For Sc2ZnSi (P4/mmm), I searched for the pressure that sets its lattice parameter a to 3.318 Å, within 0.004 Å, using PBEsol in GPAW 26.7.0. Only the following settings could be computed: 0, 1.5, 3, 4.5 and 6 GPa.

I started at 0 GPa and got 3.339 Å.

So far the value was too high. It is well established that pressure usually shortens the lattice parameters, so the next setting to try was 1.5 GPa, and it gave 3.319 Å.

This falls within the tolerance, and I stopped there.